For ZrSiS4 (I4_1/amd), we ask which pressure gives a mean nearest-neighbour distance of 2.178 Å, with a tolerance of 0.001 Å, and answer it with HSE06 runs in VASP. Runs can be performed at 0, 1, 2 and 4 GPa, but not at any intermediate setting.

Our first run is at 0 GPa and gives 2.200 Å. Because pressure usually brings the atoms closer together, a value that is too high points toward 2 GPa. That run gives 2.190 Å. By a linear estimate the target lies near 4.4 GPa. The nearest setting we can use is 4 GPa, which gives 2.178 Å. The result falls within the tolerance, and no further runs are needed.